**Minimum direct gap of Y4AsClO4 (P2/m) as a function of strain along [010] under uniaxial stress**

The aim is to find the strain along [010] under uniaxial stress for which Y4AsClO4 (P2/m) has a minimum direct gap of 1.308 eV, to within 0.008 eV. Calculations with LDA, carried out in CP2K, serve this purpose. Calculations can be performed only at the following settings: -1, -0.5, 0, +0.5 and +1 %.

At 0 %, the first run produces a value of 1.225 eV. This value is too low, and a single run does not indicate in which direction to proceed. A second run is therefore made at -0.5 %, giving 1.182 eV. A straight line through the last two runs reaches the target at about +0.97 %. The nearest available setting is +1 %, which gives 1.305 eV. The target is thereby reached within the tolerance, and the search closes after three runs.